## The pressure at which Co2Ir (I4/mmm) has the wanted density

I looked for the pressure at which the density of Co2Ir (I4/mmm) hits 14.175 g/cm³ (tolerance 0.030 g/cm³), using PW91 in VASP 6.6.1. Runs are only available at 0, 2.5, 5 and 10 GPa.

At 0 GPa the result is 14.044 g/cm³. Since pressure raises the density and the value so far is too low, 5 GPa is the next setting to try. It gives 14.329 g/cm³.

Drawing a straight line through the last two results gives about 2.3 GPa. At 2.5 GPa, the closest setting, the result is 14.189 g/cm³. That meets the target of 14.175 g/cm³ within the tolerance, so no further runs are needed.